The aim is to identify, among 8 crystals of three elements, one whose maximum zone-centre phonon frequency without LO shift equals 289 cm⁻¹ within 30 cm⁻¹. Each candidate is calculated separately in SevenNet using SevenNet-0+D3(BJ). The table below gives the known mean atomic mass for every candidate.

\begin{tabular}{lrr}
\hline
candidate & structure & mean atomic mass (u) \\
\hline
GaIn4P5 & R3m & 68.39 \\
ScAlO3 & R3c & 23.99 \\
Al2GaAs3 & P3m1 & 58.08 \\
Ti3InN & Pm-3m & 54.49 \\
Ge3CO8 & C2 & 29.82 \\
SiCO4 & P6\_3mc & 17.35 \\
Zn6Te5Se & C2 & 92.44 \\
MoSeS & P-6m2 & 68.99 \\
\hline
\end{tabular}

In earlier results for crystals of three elements, those with a higher mean atomic mass have, for the most part, a lower maximum zone-centre phonon frequency without LO shift. The selection of candidates takes this into account. For the first candidate, Ge3CO8, the calculation yields 1032 cm⁻¹. That is too high, so the next candidate has a higher mean atomic mass: MoSeS, at 68.99 u. It gives 436 cm⁻¹. With the value too high, Zn6Te5Se is chosen next for its higher mean atomic mass of 92.44 u. The calculation returns 189 cm⁻¹. After three runs, the search is closed without a result. The rule used to select candidates, taken together with the values already computed, places the required mean atomic mass between 68.99 u and 92.44 u. No untried candidate lies in this range. Of the crystals examined, Zn6Te5Se came nearest, with 189 cm⁻¹.